We wanted to find the pressure at which the volume per atom of CoSe (NiAs type) came to 14.39 Å³, within 0.04 Å³, and answered this with vdW-DF-C09 calculations in SIESTA 5.4.2. Runs could be carried out only at 0, 2, 4 and 8 GPa, so the search was restricted to these settings.

We began at 0 GPa and obtained 14.62 Å³.

The result so far was too high. Since pressure lowers the volume per atom, the next run used 2 GPa, which gave 14.41 Å³.

With the result inside the tolerance around the target of 14.39 Å³, the search finished after two runs.